The question here is at which biaxial strain in the (11-20) plane the maximum zone-centre phonon frequency without LO shift of MgZnO2 (P3m1) reaches 500.39 cm⁻¹, within 1.00 cm⁻¹. Calculations with MACE-MPA-0 in MACE answer it. Keep in mind that we can only run the calculations at 0, +1, +2 and +3 %, so the answer has to be one of those settings.

At 0 %, the starting point, the result is 507.11 cm⁻¹.
Starting at an extreme setting has a useful consequence here: the value was too high, so every remaining candidate lies on the same side. The next run used +2 % and returned 493.20 cm⁻¹.
A straight line through the last two runs reaches the target at about +1.0 %. The nearest setting available is +1 %, which gives 500.67 cm⁻¹.
That is close enough to 500.39 cm⁻¹, so no further runs were needed.